### A screen of crystals of space group I-42d for a chosen maximum zone-centre phonon frequency without LO shift

Which of 12 crystals of space group I-42d has a maximum zone-centre phonon frequency without LO shift of 463 cm⁻¹, within 20 cm⁻¹? To answer this, we run r2SCAN calculations in the unnamed plane-wave code, one candidate at a time.

Earlier calculations supply the volume per atom for all candidates, and I list them here.

```
candidate,volume per atom (Å³)
Mg2SeS,24.42
GaAuTe2,30.07
SiPbP2,22.68
MgGeN2,11.72
CuBiS2,24.19
LiAlO2,10.06
AlAuS2,20.83
AlAgS2,21.23
MgHgSe2,27.82
MgCdTe2,34.49
CdZnS2,22.26
NaAlS2,22.52
```

Among crystals of space group I-42d, a larger volume per atom mostly goes with a lower maximum zone-centre phonon frequency without LO shift, according to earlier results. This guides which candidate I pick next.

For the first candidate, MgHgSe2, we obtain 288 cm⁻¹. Since the last value is too low, the next candidate is AlAuS2, with a smaller volume per atom of 20.83 Å³. We obtain 445 cm⁻¹. This matches 463 cm⁻¹ within the tolerance, so the search ends here after two runs.